## Screening crystals that contain silicon by minimum direct gap

This search uses SCAN+rVV10 in VASP to calculate the minimum direct gap of 15 crystals that contain silicon, one at a time, until one comes to 5.187 eV within 0.200 eV. For every candidate, earlier calculations provide the mean nearest-neighbour distance, listed below.

```
candidate          mean nearest-neighbour distance (Å)
ScSiSe3 (P-31m)                                  2.368
ScSiTe3 (P-31m)                                  2.558
SiSnPb2P4 (I-4)                                  2.443
SiO2 (C222_1)                                    1.605
Li2MgSiSe3S (Cm)                                 2.298
HfSiO4 (F-43m)                                   1.666
SiO2 (I-42d)                                     1.610
CdSiP2 (I-42d)                                   2.323
HfSiO4 (I4_1/amd)                                1.698
SiS2 (I-42d)                                     2.132
Zn2SiSnP4 (I-4)                                  2.313
HfSi5N8 (I-4)                                    1.750
MgSiO3 (Cmcm)                                    1.839
MgAu2SiSe3S (Cm)                                 2.299
Mg2SiGeO6 (C2/m)                                 1.868
```

The choice is guided by a trend seen earlier for crystals that contain silicon: those with a larger mean nearest-neighbour distance tend to have a smaller minimum direct gap. The first candidate is Zn2SiSnP4, with a minimum direct gap of 1.711 eV. Too low, so the next pick has a smaller mean nearest-neighbour distance. That is HfSi5N8, at 1.750 Å, and it comes out at 4.019 eV. The result is below the target. Moving to a smaller mean nearest-neighbour distance, we try SiO2 (C222_1) (1.605 Å), which gives 6.226 eV. By a straight line through the two latest points, the target corresponds to a mean nearest-neighbour distance of about 1.673 Å. We pick HfSiO4 (F-43m), at 1.666 Å, and get 5.210 eV. That matches 5.187 eV closely enough, so this crystal is the one.